### Finding the share of Sc replaced by Y that gives Sc2AsTe (R-3m) a chosen density

We want to find the share of Sc replaced by Y at which Sc2AsTe (R-3m) has a density of 5.67 g/cm³, give or take 0.03 g/cm³. To get there we run HSE06 calculations in the unnamed code. The settings we can run are 0, 33.3, 50, 83.3 and 100 %, and those are the only ones available to us.

A first run at 33.3 % gives 5.55 g/cm³. That is too low, and from one run we can't tell which way to go. So we try 0 % as well, which gives 5.35 g/cm³. If we draw a straight line through the last two points, it hits the target near 53 %. So we run at 50 %, the closest available setting, and get 5.65 g/cm³. That falls within the tolerance, so we are done.